Calculations with PBEsol in Elk 10.4.9 are made, candidate by candidate, to find which of 11 crystals of three elements reaches a band gap of 3.3 eV within 0.1 eV. The geometries used here were obtained from an earlier relaxation with PBE. Known values of mean atomic mass for all candidates are given in the following table.

<table>
<tr><th>candidate</th><th>mean atomic mass (u)</th></tr>
<tr><td>AlGaO3 (R-3)</td><td>29</td></tr>
<tr><td>TaAlRu2 (Heusler)</td><td>103</td></tr>
<tr><td>TaWSi2 (P4/mmm)</td><td>105</td></tr>
<tr><td>Ag4BrCl3 (Pm-3m)</td><td>77</td></tr>
<tr><td>AgBiO2 (R-3m)</td><td>87</td></tr>
<tr><td>Bi2SeO2 (I4/mmm)</td><td>106</td></tr>
<tr><td>NiPtRu2 (P3m1)</td><td>114</td></tr>
<tr><td>Si3Ge4Sn (Amm2)</td><td>62</td></tr>
<tr><td>OsAsP (Pmn2_1)</td><td>99</td></tr>
<tr><td>LaLuO3 (P3m1)</td><td>72</td></tr>
<tr><td>SrZrO3 (P4mm)</td><td>45</td></tr>
</table>

For crystals of three elements, earlier results indicate that the band gap is mostly smaller where the mean atomic mass is higher. Candidates are chosen accordingly.

The first candidate is OsAsP, with a calculated band gap of 0.7 eV.

A lower mean atomic mass is sought because the last value is too low. The candidate SrZrO3 (45 u) is taken and gives 3.3 eV.

This is the crystal that was looked for. The search is concluded after two runs.